# Adjustment of strain along [001] under uniaxial stress to a target volume per atom in Sr2HfTiO6 (Fm-3m)

Calculations with PBE, carried out in VASP 6.6.1, are used to find the strain along [001] under uniaxial stress at which Sr2HfTiO6 (Fm-3m) has a volume per atom of 12.99 Å³, to within 0.01 Å³. At settings other than -3.6, -2.4, -1.2 and 0 %, no runs could be done.

The first run, at 0 %, gives 13.17 Å³.
The current result is too high, and stretching a crystal usually gives it more volume. This fixes the side on which the next setting is chosen. At -2.4 % the calculation gives 12.99 Å³.
The result therefore agrees with the target of 12.99 Å³ within the tolerance, and no further run is needed.